The strain normal to the plane of ZnGeN2 (Pna2_1) is calculated at several values of biaxial strain in the (001) plane with PET-OMAD-S in UPET, until it reaches 1.55 % to within 0.20 %. The settings open to calculation are limited to -3, -1.5, +1.5 and +3 %.

Starting at +1.5 %, the result is -0.73 %. At this stage the result is too low. It is known that a crystal that is stretched in a plane usually gets thinner across it, so the search moved to -1.5 %, which gave 0.76 %. A linear estimate from the last two runs puts the target at roughly -3.1 %. The closest setting available is -3 %, and it gives 1.59 %. As this is within the tolerance around the target, the search ends.